Screening crystals that contain oxygen for a target volume per atom

Target: a volume per atom of 21.0 Å³, within 0.5 Å³, among 15 crystals that contain oxygen. Candidates are calculated one at a time with PBE+D3(BJ)-ATM in the unnamed plane-wave code. The mean atomic mass of each candidate is already known:

```
candidate                  mean atomic mass (u)
YBiS2O (P4/nmm)                              76
TiSiO4 (P2_1/c)                              23
LuBiS2O (P4/nmm)                             93
AlGaIn2O6 (P-6m2)                            42
P2O3 (P-3m1)                                 22
As2O3 (P-3m1)                                40
LaBiS2O (P4/nmm)                             86
GeO2 (rutile)                                35
TiWO4 (P-42_1m)                              49
BaSrHf2O6 (P4/mmm)                           68
La2O3 (P-3m1)                                65
BaSnO3 (cubic perovskite)                    61
ZrNbO4 (P4/mmm)                              41
ScBiS2O (P4/nmm)                             67
MoO2 (rutile)                                43
```

Among crystals that contain oxygen, a higher mean atomic mass mostly goes with a larger volume per atom, according to earlier results. The search uses this.

First candidate: BaSnO3. Its volume per atom is 14.3 Å³.

That is too low. Next comes a crystal with a higher mean atomic mass: LuBiS2O, at 93 u. It gives 20.8 Å³.

This crystal satisfies the search for 21.0 Å³. Total: two runs.